Locating a crystal with a given maximum zone-centre phonon frequency without LO shift among crystals of space group P3m1

Among 14 crystals of space group P3m1, the one with a maximum zone-centre phonon frequency without LO shift of 265.68 cm⁻¹, within 20.00 cm⁻¹, is sought. The maximum zone-centre phonon frequency without LO shift is calculated for one candidate at a time, with PET-OMAD-S in UPET.

For each candidate, mean nearest-neighbour distance has already been calculated. The results are given in the table.

```
candidate	mean nearest-neighbour distance (Å)
Al3Ga3Sb5P	2.5785
HfWMoC3	2.1936
ZrSi5C6	1.9103
Cd4Hg2Se5S	2.6133
Ta2NbCN2	2.2084
In3B3Sb5As	2.4741
Si5Ge3PbC3	2.0730
NbMoCN	2.1795
RuMoN2	2.0777
AlGaIn2Sb4	2.7023
Ti2Ta2CN	2.1207
Al2SbP	2.4513
Ta2VMoC2	2.1135
Zr3Hf2NbN6	2.2336
```

Among crystals of space group P3m1, a larger mean nearest-neighbour distance has mostly been found together with a lower maximum zone-centre phonon frequency without LO shift. The choice of candidates is guided by this.

1. The first candidate is Ti2Ta2CN. Its maximum zone-centre phonon frequency without LO shift comes out as 657.74 cm⁻¹.
2. The value is too high. The next candidate, Cd4Hg2Se5S, has a larger mean nearest-neighbour distance (2.6133 Å). For it, 251.91 cm⁻¹ is obtained.

This is the crystal that was looked for, and the search ends.